# Matching a target Debye temperature within a set of crystals that contain caesium

10 crystals that contain caesium are candidates. Goal: Debye temperature 107.43 K within 5.00 K. The Debye temperature of each is computed in turn with r2SCAN in GPAW 26.7.0. Known mean atomic mass for all candidates:

| candidate | mean atomic mass (u) |
|---|---|
| CsGeCl3 (cubic perovskite) | 62.38 |
| CsPbI3 (Cmcm) | 144.16 |
| CsSnBr3 (cubic perovskite) | 98.27 |
| Cs2PtI6 (Fm-3m) | 135.81 |
| CsZn4AsP2 (P4/mmm) | 66.41 |
| CsGaS2 (C2/c) | 66.69 |
| CsCdI3 (cubic perovskite) | 125.20 |
| CsKMgTe2 (P-4m2) | 90.30 |
| Cs2IBr (Heusler) | 118.16 |
| CsBr (CsCl type) | 106.41 |

Guide for the choice: in earlier results on crystals that contain caesium, those with a higher mean atomic mass mostly had a lower Debye temperature.

1. Starting with CsZn4AsP2, the calculation gives 270.89 K.
2. Above target. CsPbI3, whose mean atomic mass is higher at 144.16 u, gives 104.46 K.

With a target of 107.43 K, this crystal meets the criterion, and no further crystals are needed.